This search looks for the pressure that brings the lattice parameter c of AlGa6Sb7 (Imm2) to 5.986 Å. A deviation of up to 0.010 Å is accepted. All runs use CHGNet 0.3.0 in the chgnet package. Only the settings 0, 1.5, 3 and 6 GPa were available for the runs.

At 0 GPa, the calculation yields 6.199 Å.

The result so far is too high. It is known that pressure usually shortens the lattice parameters. The next run therefore uses 3 GPa. It gives 6.046 Å.

The direction was right, but the step was too small. A run at 6 GPa goes further and yields 5.980 Å.

The result is within the tolerance. No further runs are needed.